**Search of sheets that contain sulfur for a crystal of given electron affinity**

I search 11 sheets that contain sulfur for an electron affinity of 5.490 eV ± 0.070 eV, calculating one candidate after another with LDA in SIESTA. Before these calculations, all structures were relaxed with PBE+D3(BJ). For each candidate, the band gap is already known from earlier calculations:

| candidate | form | band gap (eV) |
|---|---|---|
| MoSeS | 4 layers | 0.63 |
| MgAu2SiS4 | single layer | 1.89 |
| Hf4TiS10 | 2 layers | 0.50 |
| Hf2TiSnS8 | single layer | 0.49 |
| GaS | 4 layers | 1.64 |
| SnS2 | single layer | 1.40 |
| Zr2HfTiS8 | single layer | 0.66 |
| Ga4Te2SeS | single layer | 1.52 |
| ZrSnSe3S | single layer | 0.70 |
| W5Se4S6 | single layer | 1.85 |
| In4Se3S | single layer | 1.65 |

Among sheets that contain sulfur, a larger band gap has mostly gone with a smaller electron affinity in earlier results. This guides which candidate I try next.

Starting with Hf4TiS10, I obtain 5.856 eV. Above the target, so the next candidate should have a larger band gap. Zr2HfTiS8, at 0.66 eV, gives 5.693 eV. A straight line through the last two results puts the target at a band gap of about 0.86 eV. Of those left, ZrSnSe3S comes nearest (0.70 eV), and it gives 5.486 eV. This crystal fits the requirement. Search complete.